Which of these 13 crystals that contain zinc has a band gap of 1.8 eV, give or take 0.1 eV? One candidate at a time, vdW-DF2 calculations in SIESTA answer that.

From earlier calculations, the formation energy of each candidate is already known:

| candidate | structure | formation energy (eV/atom) |
|---|---|---|
| Mg2Zn3O5 | R3m | -2.4134 |
| RbKZn2F6 | Fm-3m | -2.9185 |
| Mg3Zn5O8 | Cm | -2.2312 |
| Ti4ZnGeC2 | P-6m2 | -0.6786 |
| Mg3Zn5O8 | C2 | -2.2335 |
| MgZn3Se2S2 | P3m1 | -1.1320 |
| Ca2ZnCdO4 | P-42m | -2.4194 |
| Mg3Zn5O8 | Pm | -2.2323 |
| Ti4ZnGaC2 | P-6m2 | -0.6643 |
| Ca3ZnO4 | P-43m | -2.8790 |
| ZnSnO2 | P4mm | -1.4693 |
| Ti4ZnSiC2 | P-6m2 | -0.6666 |
| ZnO | zinc blende | -1.7370 |

Earlier results for crystals that contain zinc show that those with a higher formation energy mostly have a smaller band gap, which helps guide the choice.

1. I began with Ti4ZnGaC2 and got a band gap of 0.0 eV.
2. To bring the value up, Mg3Zn5O8 (Cm) is next, as its formation energy is lower (-2.2312 eV/atom). The result is 1.8 eV.

This crystal matches 1.8 eV within tolerance, which ends the search.